This study searches for the strain along [010] under uniaxial stress that brings the band gap of Ta3SbO10 (Pm) to 0.743 eV, to within 0.010 eV, using PBE calculations in SIESTA. Only the settings 0, +0.75, +1.5 and +2.25 % were available for the runs.

We start at 0 %, where the calculation yields 0.837 eV. The opening run sat at one end of the available settings, and the value it produced was too high. The remaining candidates all lie on one side, so +0.75 % comes next. Its result is 0.746 eV. The value is close enough to the target, and the search ends after two runs.